Here there are 10 crystals that contain cadmium, and the goal is the one whose transverse speed of sound comes to 1.540 km/s, within 0.040 km/s. Each candidate is calculated separately with PET-OMat-S, using UPET.

The earlier calculations give us the volume per atom of every candidate, as the table shows:

| candidate | volume per atom (Å³) |
|---|---|
| ZnInCdCuS4 (I-4) | 22.324 |
| CdPb2Te3 (P-3m1) | 33.181 |
| Cd4TeS3 (Pm-3m) | 23.075 |
| CdCo2O3 (P3m1) | 13.723 |
| ZnCd2Hg2Se5 (Imm2) | 28.920 |
| Zn3CdSeS3 (P3m1) | 22.483 |
| CdSnAs2 (I-42d) | 29.604 |
| CsRbCd2Br6 (Fm-3m) | 35.183 |
| MgCd2Se2S (P-3m1) | 21.834 |
| CdCo2Sb2P6O24 (R-3) | 12.999 |

Earlier results for crystals that contain cadmium show that a larger volume per atom mostly goes with a lower transverse speed of sound, and we use that to pick the next candidate.

1. First up is ZnInCdCuS4, which gives 2.363 km/s.
2. The result is too high, so a crystal with a larger volume per atom comes next: CdPb2Te3, with a volume per atom of 33.181 Å³. It gives 1.268 km/s.
3. A straight line through the last two results puts the target at a volume per atom of about 30.484 Å³. Among the candidates left, CdSnAs2 comes nearest with 29.604 Å³, and it gives 1.891 km/s.

We were aiming for 1.540 km/s, and combining everything computed so far with the rule we searched by, the wanted crystal should have a volume per atom between 29.604 Å³ and 33.181 Å³. The trouble is that no untried candidate lies in that range. Across three runs, the closest value was 1.268 km/s, for CdPb2Te3.